The question was at which biaxial strain in the (001) plane the maximum zone-centre phonon frequency without LO shift of MgF2 (rutile) would reach 471.0 cm⁻¹, within 2.0 cm⁻¹, and we answered it with PBE calculations in VASP 6.6.1. Only the settings -2, -1, 0, +1 and +2 % are admissible for the calculations.

To begin with we ran at 0 %, and the result was 493.5 cm⁻¹. The value was above the target, but a single point did not show the direction, so we tried +1 % next and got 481.2 cm⁻¹.

From the last two runs, a linear estimate gave about +1.8 %. We could not run exactly there, so we took +2 % and got 469.8 cm⁻¹. This was close enough to 471.0 cm⁻¹, so no further runs were needed.